Locating a required minimum optical phonon frequency among crystals that contain phosphorus

Among 10 crystals that contain phosphorus, a crystal with a minimum optical phonon frequency of 85 cm⁻¹, within 4 cm⁻¹, is sought. Candidates are calculated one after another with PBE, using VASP 6.6.1.

The following table gives, for each candidate, the volume per atom taken from earlier calculations.

```
candidate	structure	volume per atom (Å³)
KScPBr	R3m	27.15
Al4P3N	R3m	18.13
NbPO5	P4/nmm	12.58
Mg2BeAsP	P3m1	18.00
Ga4PN3	P-43m	13.83
In2SbP	R-3m	25.06
In3SbP2	Imm2	29.45
NbVP2	Imm2	14.69
GaIn3Sb3P	Pmm2	32.21
Al2BP2N	P3m1	14.39
```

Earlier results for crystals that contain phosphorus show that those with a larger volume per atom mostly have a lower minimum optical phonon frequency. This guides the choice of candidates.

For Mg2BeAsP, the first candidate, the result is 113 cm⁻¹. This is above the target, so a crystal with a larger volume per atom is taken next. The choice is In2SbP, whose volume per atom is 25.06 Å³, and it gives 69 cm⁻¹. As the value is too low, a candidate with a smaller volume per atom is selected, namely Al4P3N, with 18.13 Å³. Its result is 84 cm⁻¹. The calculation for Al4P3N gives 84 cm⁻¹, which meets the target of 85 cm⁻¹. In total, three runs were required.